Task: determine the thickness of a film with (11-20) faces for which the minimum direct gap of BeTe (wurtzite) equals 2.9 eV to within 0.1 eV, using PBE calculations in GPAW 26.7.0. Calculations can only be run at the following settings: 4, 8, 12 and 16 Å.

At 16 Å the result is 2.2 eV. Since the first run was already at an end of the range and came out too low, all remaining settings lie on one side. 8 Å is next and gives 2.4 eV. Right direction, but not far enough. The next run, at 4 Å, gives 2.9 eV. This is within the tolerance of the target, so the search ends here.